We look for the share of S replaced by Se that gives AlWS4 (Cmmm) a formation energy of -0.353 eV/atom, to within 0.020 eV/atom. Each run is an SOGGA calculation in VASP 6.6.1. For this search, the available settings are 0, 25, 50, 75 and 100 %. Values in between cannot be calculated.

Run one is at 0 %. It yields -0.565 eV/atom.

The first run used the setting at one end of the range. Its result was too low. Only settings on one side remain, so 25 % comes next. It gives -0.480 eV/atom.

That step went the right way, but not far enough. So 75 %, further on, comes next. It gives -0.361 eV/atom.

Close enough. The target of -0.353 eV/atom is reached, and the search ends after three runs.

For reference, every run is listed below in sequence.

```
share replaced (%)  formation energy (eV/atom)
0                                       -0.565
25                                      -0.480
75                                      -0.361
```